Which of the crystals that contain tantalum reaches the wanted longitudinal speed of sound

The search covers 12 crystals that contain tantalum and looks for a longitudinal speed of sound of 5.87 km/s, allowing 0.10 km/s. Candidates are calculated singly with PET-OMAD-S, using UPET.

For all candidates the mean atomic mass is known in advance, as the following table shows.

```
candidate,structure,mean atomic mass (u)
Ba2TaGaO6,P4/mmm,62.13
Hf2TaC2N,P-3m1,95.99
Li2TaVSe6,R3,71.96
Ta5NbRu6,C2/m,133.67
TaMoC2,Imm2,75.23
TaNb2WO8,Cmm2,56.55
TaV2N3,R32,54.14
TaBeSi,P6_3/mmc,72.68
TaInSe2S2,P2_1/c,86.31
TaSiC2,R3m,58.26
Ta3Al5,P4/mmm,84.72
TaVSe5,P-1,89.54
```

The choice is guided by earlier results for crystals that contain tantalum, where the longitudinal speed of sound is mostly lower when the mean atomic mass is higher.

For TaNb2WO8, the first crystal calculated, the longitudinal speed of sound is 6.89 km/s. This is too high, so the next candidate should have a higher mean atomic mass. The choice is TaBeSi, whose mean atomic mass is 72.68 u, and it gives 5.92 km/s. This crystal satisfies the target within the tolerance, which ends the search after two runs.